At what thickness of a film with (001) faces does PbF2 (Pnma) have a mean nearest-neighbour distance of 2.349 Å, to within 0.004 Å? I find out with calculations in the chgnet package, using CHGNet 0.3.0. The available settings are limited to 3.9, 7.8, 11.7 and 15.7 Å. No other settings can be run.

I start at 7.8 Å and obtain 2.383 Å.

Too high. To find the direction I need a second point, and at 15.7 Å I obtain 2.418 Å.

That moved away from the target. I go to the other side, to 3.9 Å, and get 2.347 Å.

This result lies close enough to 2.349 Å, and the search ends after three runs.

For reference, here are all the runs described so far, in the order they were made.

| thickness (Å) | mean nearest-neighbour distance (Å) |
|---|---|
| 7.8 | 2.383 |
| 15.7 | 2.418 |
| 3.9 | 2.347 |